The question was which biaxial strain in its plane gave InSiTe3 (single layer) an electron affinity of 4.334 eV, within 0.020 eV. It was answered with calculations using PBEsol in VASP 6.6.1. Runs were possible only at the following settings: -3, -1.5, 0, +1.5 and +3 %.

A first calculation was made at 0 %. The result was 4.373 eV.

Being too high, the first result alone did not indicate which way to move. A second run at -3 % gave 4.182 eV.

The runs at -3 % and 0 % enclosed the target. A run at -1.5 %, between them, gave 4.277 eV.

No available setting met the tolerance. Settings -1.5 % and 0 % were neighbours whose results bracketed the target of 4.334 eV, yet both fell outside the tolerance. The closest result, 4.373 eV, came from 0 %. Linear interpolation between them placed the target at about -0.6 %.

All runs were recorded in the following table in the sequence in which they were made.

```
strain (%)	electron affinity (eV)
0	4.373
-3	4.182
-1.5	4.277
```